This search targets a volume per atom of 17.856 Å³ (within 0.030 Å³) for WMoSeS3 (P3m1), varying the strain along [0001] under uniaxial stress. All runs use PET-OMat-S+D3(BJ) in UPET 0.3.1. Runs can be performed at -4.5, -3, -1.5 and 0 %, but not at any intermediate setting.

We start at 0 %, which gives 18.093 Å³. Given that stretching a crystal usually gives it more volume, we step from a result that is too high to -3 %. There we find 17.628 Å³. A linear estimate from the last two results points to about -1.5 %, so we run at -1.5 % and obtain 17.859 Å³. This lies within the tolerance, which completes the search.

Here is the full list of runs, in the same order as they were made.

```
strain (%)  volume per atom (Å³)
0                         18.093
-3                        17.628
-1.5                      17.859
```